The target was a mean nearest-neighbour distance of 2.50 Å, within 0.01 Å, for AlInAsP (P3m1), to be reached by choosing the share of P replaced by Sb. The calculations were done with PBE in the unnamed plane-wave code. Only 0, 33.3, 66.7 and 100 % were available as settings for the runs.

The starting point was 66.7 %, where the value came out as 2.54 Å.

The result lay above the target, and a second point was needed to find the direction. At 0 % the value was 2.50 Å. The result matched the target of 2.50 Å within the tolerance, and no further runs were made.